This search goes through 11 titanium vacancies to find a defect formation energy of 2.5 eV within 0.4 eV. The calculations use PBE in VASP, one candidate at a time. For each candidate, the maximum shift of a host atom has been calculated before. These values are summarised in the table that follows.

| candidate | crystal structure | defect | max. shift of a host atom (Å) |
|---|---|---|---|
| HfTi4C2N3 | Cm | Ti vacancy (site 1 of 4), cell of 29 atoms | 0.123 |
| ZrTiN | Pmn2_1 | Ti vacancy, cell of 23 atoms | 0.156 |
| TiAl6W | P4/mmm | Ti vacancy, cell of 31 atoms | 0.122 |
| Ti3TaSi2Ge2 | Pmmm | Ti vacancy (site 1 of 3), cell of 31 atoms | 0.127 |
| Sr3Ti2O7 | I4/mmm | Ti vacancy, cell of 23 atoms | 0.216 |
| ZrTi2Pb3O9 | Pmm2 | Ti vacancy, cell of 29 atoms | 1.115 |
| TiMoN2 | P-6m2 | Ti vacancy, cell of 35 atoms | 0.086 |
| TiWC2 | R-3m | Ti vacancy, cell of 27 atoms | 0.141 |
| Ti2TaNbC4 | P2/m | Ti vacancy (site 2 of 2), cell of 31 atoms | 0.105 |
| TiVO4 | Cmmm | Ti vacancy, +1% biaxial strain in the (001) plane, cell of 23 atoms | 0.274 |
| LiTi2O4 | spinel | Ti vacancy, cell of 27 atoms | 0.259 |

Among titanium vacancies, a larger maximum shift of a host atom mostly goes with a higher defect formation energy. This is known from earlier results. We use it to choose the next candidate.

The search starts with the Ti vacancy in LiTi2O4, which gives 3.1 eV.

This result is too high, so the next candidate should have a smaller maximum shift of a host atom. It is the Ti vacancy in Sr3Ti2O7, with a maximum shift of a host atom of 0.216 Å, and gives 14.6 eV.

Contrary to the expected trend, the Ti vacancy in Sr3Ti2O7 lies further from the target. The maximum shift of a host atom alone does not decide the outcome. Since the value is too high, the Ti vacancy in TiMoN2 is taken next for its smaller maximum shift of a host atom of 0.086 Å. The result is 2.4 eV.

This value is within the tolerance. The search ends with this crystal, after three runs.